The lattice parameter a of ZrZnAgC2 (I-4m2) as the pressure is varied

Using PBE in the unnamed code, we searched for the pressure at which ZrZnAgC2 (I-4m2) has a lattice parameter a of 4.037 Å, within 0.004 Å. Only 0, 1.5, 3 and 6 GPa are available as settings for the runs.

A first calculation at 0 GPa yields 4.057 Å. The current result is too high. Because pressure usually shortens the lattice parameters, the search moved to 1.5 GPa, which gave 4.037 Å. The result is close enough to 4.037 Å, so no further runs were needed.